Identifying a crystal with a given gap between filled and empty levels among point defects in crystals that contain silicon

Using HSE06 in VASP 6.6.1, we calculate the gap between filled and empty levels of 17 point defects in crystals that contain silicon one by one until a value of 2.80 eV, within 0.20 eV, is found. The distance to the site's neighbours of each candidate is known from earlier calculations and is listed in the following table.

```
candidate      crystal structure                      defect  mean distance to neighbours (Å)
Si3Bi2O9                  P6_3/m  Ti-doped, cell of 28 atoms                             1.90
Ag2HgSiTe2Se2                 C2  Cu-doped, cell of 32 atoms                             2.59
Sc2Si2O7                    C2/m  La-doped, cell of 33 atoms                             2.45
SiC                          R3m  Sn-doped, cell of 40 atoms                             2.07
ZnSiP2                     I-42d                      25% Sn                             2.47
CdSiP2                     I-42d                      25% Zn                             2.44
Mg2Si2AsP3                    C2  Te-doped, cell of 64 atoms                             2.71
Cu2HgSiTe4                 I-42m  Ge-doped, cell of 40 atoms                             2.61
SiN2                        Pa-3  Ge-doped, cell of 24 atoms                             1.96
Cu2SiS3                       Cc                       25% V                             2.24
WSi2                      P6_222                     5.56% S                             2.63
Zn2Si2As3P                    C2  Ge-doped, cell of 32 atoms                             2.42
MgSiP2                     I-42d  Sb-doped, cell of 64 atoms                             2.52
SiS2                       I-42d  Sn-doped, cell of 48 atoms                             2.39
Mg8SiGe3                   Pm-3m   P-doped, cell of 24 atoms                             2.77
Si2SnN4                       Cc   O-doped, cell of 28 atoms                             1.71
SiC2N4                     Pn-3m  Ga-doped, cell of 56 atoms                             1.68
```

For point defects in crystals that contain silicon, earlier results indicate that the gap between filled and empty levels is mostly smaller when the distance to the site's neighbours is larger. The search makes use of this.

For WSi2 with 5.56% S, the first candidate, the gap between filled and empty levels comes out as 0.00 eV. Because this is too low, the search moves to Cu2SiS3 with 25% V, a crystal with a smaller distance to the site's neighbours of 2.24 Å. Its result is 0.92 eV. The result lies below the target. Moving to a smaller distance to the site's neighbours, we calculate Ge-doped SiN2 (distance to the site's neighbours 1.96 Å) and find 5.98 eV. A straight line through the last two results puts the target at a distance to the site's neighbours of about 2.14 Å. Of the crystals left, Sn-doped SiC comes nearest, with 2.07 Å, and gives 2.71 eV. No further crystals need to be examined, since this one meets the target within the tolerance.